**Searching crystals of space group R3m for a target Young's modulus**

Using MACE-MPA-0+D3(BJ) in MACE 0.3.16, we calculate the Young's modulus of 13 crystals of space group R3m one at a time until we find one that reaches 87.92 GPa within 10.00 GPa.

Earlier calculations provide the mean nearest-neighbour distance for each of the candidates, and we collect these values in the table that follows.

| candidate | mean nearest-neighbour distance (Å) |
|---|---|
| BaYbPI | 3.0716 |
| Al2SeS | 2.3820 |
| Al2GaIn4P7 | 2.4302 |
| YSc3GaN5 | 2.2329 |
| ZnSnO3 | 2.0497 |
| MnBi2Te2Se2 | 2.8597 |
| MgZn4Te5 | 2.6623 |
| YSc3AlN5 | 2.2210 |
| BaYbPCl | 3.0108 |
| Y2Al2InN5 | 2.2286 |
| AgBiSbI | 2.9453 |
| Sc2TeSe2 | 2.7250 |
| Y2AlInN4 | 2.2790 |

For crystals of space group R3m, earlier results suggest that the mean nearest-neighbour distance and the Young's modulus tend to move in opposite directions: a larger mean nearest-neighbour distance mostly comes with a lower Young's modulus. This helps us choose among the candidates. Our first choice is Y2AlInN4, for which we obtain 232.33 GPa. As the last result is too high, we pick Sc2TeSe2, whose mean nearest-neighbour distance of 2.7250 Å is larger, and find 60.14 GPa. The straight line through the two most recent results reaches the target at a mean nearest-neighbour distance of about 2.6530 Å. Choosing the nearest remaining crystal, MgZn4Te5 with 2.6623 Å, we find 47.30 GPa. Against the rule of thumb, the result for MgZn4Te5 moved away from the target, so the mean nearest-neighbour distance alone does not settle the matter. We proceed with the next step. To raise the result, a candidate with a smaller mean nearest-neighbour distance is selected: Al2GaIn4P7 (2.4302 Å), giving 91.74 GPa. Since this is within the tolerance of the target, this crystal is the one we were looking for.